Which of 14 crystals of space group Pmm2 has a minimum direct gap of 4.888 eV, within 0.200 eV, was determined by calculating the minimum direct gap of the candidates one by one with HSE06 in VASP. Prior to these calculations, all structures were relaxed at the r2SCAN level.

The following table gives the known mean atomic mass for each candidate.

<table>
<tr><th>candidate</th><th>mean atomic mass (u)</th></tr>
<tr><td>Zr3TiO8</td><td>37.46</td></tr>
<tr><td>LiHf2AlO6</td><td>48.69</td></tr>
<tr><td>In6Sb5P</td><td>110.72</td></tr>
<tr><td>MgPbSeS</td><td>85.63</td></tr>
<tr><td>Mg2TiSnO6</td><td>31.12</td></tr>
<tr><td>Ga6Sb5P</td><td>88.18</td></tr>
<tr><td>Zn3CdTe4</td><td>102.37</td></tr>
<tr><td>GaBAsP</td><td>46.61</td></tr>
<tr><td>ZnCdHg2Te4</td><td>136.17</td></tr>
<tr><td>AlGa2InSb4</td><td>96.04</td></tr>
<tr><td>GaInSbP</td><td>84.32</td></tr>
<tr><td>Al6Sb5P</td><td>66.81</td></tr>
<tr><td>ZnHgTeS</td><td>106.41</td></tr>
<tr><td>KScTi2O6</td><td>27.58</td></tr>
</table>

Earlier results for crystals of space group Pmm2 show that those with a higher mean atomic mass mostly have a smaller minimum direct gap. This trend was used to guide the choice of candidates. The first candidate was GaBAsP, for which a minimum direct gap of 1.114 eV was obtained. Since the value fell short of the target, KScTi2O6, with a lower mean atomic mass of 27.58 u, was calculated next, yielding 4.847 eV. After two runs, KScTi2O6 was identified as meeting the target of 4.888 eV, with 4.847 eV.